## A survey of crystals that contain gallium for a target minimum direct gap

To identify, among 13 crystals that contain gallium, a crystal with a minimum direct gap of 1.58 eV to within 0.05 eV, GLLB-SC calculations in GPAW 26.7.0 are carried out for one candidate after another. All structures had been relaxed beforehand at the r2SCAN+D3(BJ) level.

The following table lists the known mean atomic mass of all candidates.

```json
[
  {"candidate": "Ga2SeS (P3m1)", "mean atomic mass (u)": 62.6},
  {"candidate": "Ga4Se3S (Cm)", "mean atomic mass (u)": 68.5},
  {"candidate": "GaSe (P6_3mc)", "mean atomic mass (u)": 74.3},
  {"candidate": "Ga2TeSe (Cm)", "mean atomic mass (u)": 86.5},
  {"candidate": "Ga6In2Te3Se5 (P3m1)", "mean atomic mass (u)": 89.1},
  {"candidate": "Ga6In2Se5S3 (P3m1)", "mean atomic mass (u)": 71.2},
  {"candidate": "GaInSe2 (P-6m2)", "mean atomic mass (u)": 85.6},
  {"candidate": "Ga2TeSe (P6_3mc)", "mean atomic mass (u)": 86.5},
  {"candidate": "GaInSe2 (R3m)", "mean atomic mass (u)": 85.6},
  {"candidate": "GaIn5Se4S2 (Cm)", "mean atomic mass (u)": 85.3},
  {"candidate": "GaSe (C2/m)", "mean atomic mass (u)": 74.3},
  {"candidate": "Ga6TeSe5 (Cm)", "mean atomic mass (u)": 78.4},
  {"candidate": "Ga2SeS (P-3m1)", "mean atomic mass (u)": 62.6}
]
```

Earlier results for crystals that contain gallium show that those with a higher mean atomic mass mostly have a smaller minimum direct gap, and this guides the choice of candidate. First in line is GaSe (C2/m), with a calculated minimum direct gap of 2.26 eV. To lower the result, a candidate with a higher mean atomic mass is needed, and Ga6In2Te3Se5 (89.1 u) is calculated next, giving 1.07 eV. Of the candidates not yet calculated, GaIn5Se4S2, with a mean atomic mass of 85.3 u, lies nearest to the linear estimate of 82.8 u. It gives 1.27 eV. The two most recent results, taken as lying on a straight line, indicate a mean atomic mass of approximately 79.4 u. Ga6TeSe5, with 78.4 u, is closest to this and yields 1.56 eV. This crystal therefore meets the requirement, and the search is complete.